Matching a target transverse speed of sound across crystals that contain iodine

This search asks which of 17 crystals that contain iodine has a transverse speed of sound of 1.94 km/s, within 0.08 km/s. We calculate the transverse speed of sound with PBE in SIESTA, one candidate at a time. Each candidate already has a mean nearest-neighbour distance from earlier calculations. The table collects these values.

| candidate | mean nearest-neighbour distance (Å) |
|---|---|
| Cs4I3Cl (Im-3m) | 3.88 |
| Li4IBr3 (Pm-3m) | 2.83 |
| Cs4InTl3I8 (P-3m1) | 3.67 |
| Cs4ICl3 (Im-3m) | 3.69 |
| Li4I3Br (Pm-3m) | 2.95 |
| BaI2 (fluorite) | 3.61 |
| Cs4In3TlI8 (P-3m1) | 3.66 |
| Ti2PI (P-6m2) | 2.62 |
| Cs2PtI6 (Fm-3m) | 3.02 |
| La2Ir2I (P6_3/mmc) | 2.98 |
| KTlI2 (P-3m1) | 3.54 |
| Cs4I3Br (Im-3m) | 3.91 |
| Li3AuI4 (I4/mmm) | 3.02 |
| Cs2TeI6 (Fm-3m) | 3.25 |
| Ti4P2IBr (P-6m2) | 2.59 |
| Cs4IBr3 (Im-3m) | 3.79 |
| Li2IBr (P4/mmm) | 2.88 |

Earlier results for crystals that contain iodine show that those with a larger mean nearest-neighbour distance mostly have a lower transverse speed of sound. This guides the choice among the candidates.

Ti2PI comes first and gives a transverse speed of sound of 3.07 km/s. The result exceeds the target. We pick KTlI2, with a larger mean nearest-neighbour distance of 3.54 Å, and obtain 1.06 km/s. A linear estimate from the last two results places the target near a mean nearest-neighbour distance of 3.14 Å. The closest remaining candidate is Cs2TeI6, at 3.25 Å, which yields 1.16 km/s. To raise the value, the next candidate is Li4IBr3, with a smaller mean nearest-neighbour distance of 2.83 Å. It gives 2.18 km/s. A straight line through the last two results puts the target at a mean nearest-neighbour distance of about 2.93 Å. Among the remaining candidates, Li4I3Br comes nearest (2.95 Å), and it gives 1.97 km/s. This crystal reaches the target of 1.94 km/s within the tolerance, and the search stops.